Among 14 germanium-doped crystals, I wanted to find one with a substitution energy of 7.86 eV, allowing 0.20 eV. Rather than calculating all of them, I computed the substitution energy with PET-OMat-S in UPET for one candidate after another. The table below gives the change in volume per atom for each candidate, as obtained in earlier calculations.

\begin{tabular}{lrrr}
\hline
candidate & crystal structure & defect & change in volume (\%) \\
\hline
Na3SbO4 & P-43n & Ge-doped, cell of 32 atoms & -1.3 \\
Al2GaSb2As & Imm2 & Ge-doped, cell of 30 atoms & 0.4 \\
HgSiN2 & R3m & Ge-doped, cell of 28 atoms & 1.7 \\
Ti4AlSbC2 & P-6m2 & Ge-doped, cell of 32 atoms & -0.6 \\
LiBeAs & P4/nmm & Ge-doped, cell of 24 atoms & -0.4 \\
WSi2 & I4/mmm & Ge-doped, cell of 27 atoms & 0.7 \\
W3MoSi8 & Pmmm & Ge-doped, cell of 24 atoms & 0.8 \\
GaBP2 & P3m1 & Ge-doped, cell of 36 atoms & -0.1 \\
Cu2AgSn & P-6m2 & Ge-doped, cell of 32 atoms & -1.4 \\
Al3Ga2Sb5 & R3m & Ge-doped, cell of 30 atoms & -1.4 \\
MgSe & rock salt & Ge-doped, cell of 54 atoms & 0.7 \\
AlGa3In2As6 & Pm & Ge-doped, cell of 24 atoms & 0.7 \\
AlN & wurtzite & Ge-doped, cell of 48 atoms & 3.8 \\
Ta2AsP & Imm2 & Ge-doped, cell of 36 atoms & 0.7 \\
\hline
\end{tabular}

In earlier results for germanium-doped crystals, the change in volume per atom and the substitution energy have mostly risen together, a larger change in volume per atom going with a higher substitution energy. I follow this trend in picking the next candidate.

1. A first calculation, for Ge-doped LiBeAs, gives 1.35 eV.
2. Since the value falls short of the target, the next candidate should have a larger change in volume per atom. I chose Ge-doped AlN (3.8 %) and obtained 7.98 eV.

That matches the target of 7.86 eV, and the search among the crystals is complete.